Which of 10 crystals that contain aluminium has a band gap of 1.208 eV, to within 0.060 eV? We calculate the band gap for one candidate at a time, using HSE06 in VASP. Before these calculations, the crystal structures were relaxed with a different method, rev-vdW-DF2. The mean atomic mass is already known for all the candidates. It is listed below.

| candidate | structure | mean atomic mass (u) |
|---|---|---|
| AlBSbN | P3m1 | 43 |
| Al2PCl | P3m1 | 30 |
| AlBAsN | P3m1 | 32 |
| Al2TlPC | P4mm | 60 |
| AlInBN3 | P3m1 | 32 |
| AlBSb2 | Pmma | 70 |
| AlN | P6_3/mmc | 20 |
| AlSiS | R-3m | 29 |
| AlBPN | P3m1 | 21 |
| AlIn2B3As6 | P-6 | 62 |

We can use earlier results for crystals that contain aluminium here: those with a higher mean atomic mass mostly have a smaller band gap, so this guides the choice. First, AlBAsN: the calculation gives 0.000 eV. That is too low, so we pick a crystal with a lower mean atomic mass: AlN, whose mean atomic mass is 20 u. It gives 2.996 eV. Fitting a straight line to the last two results, we expect the target near a mean atomic mass of 27 u. We try AlSiS, the nearest remaining candidate at 29 u, and get 1.580 eV. That is too high, so we pick a crystal with a higher mean atomic mass: Al2PCl, whose mean atomic mass is 30 u. It gives 1.209 eV. That falls within the tolerance, so the search among the crystals is complete.